The task is to find the biaxial strain in the (001) plane that gives IrRe3 (I4/mmm) a density of states near the Fermi level of 0.746 states/eV per atom within 0.008 states/eV per atom. Each run is an r2SCAN calculation in VASP 6.6.1. We can run the calculations at -2, -1, 0, +1 and +2 % and at no other setting.

A first calculation at -1 % returns 0.685 states/eV per atom. Too low, and one result says nothing about the direction. The next run, at -2 %, gives 0.679 states/eV per atom. The last step went the wrong way, so the next run is at 0 %, on the other side. It gives 0.700 states/eV per atom. That moved toward the target without reaching it, so the next run is at +1 %. It gives 0.730 states/eV per atom. A straight line through the last two runs reaches the target at about +1.5 %. The nearest available setting is +2 %, which gives 0.771 states/eV per atom. The search ends without a match. The results for +1 % and +2 %, which are adjacent settings, bracket 0.746 states/eV per atom, yet both miss the tolerance. Best is +1 % with 0.730 states/eV per atom, and interpolating linearly gives about +1.4 %.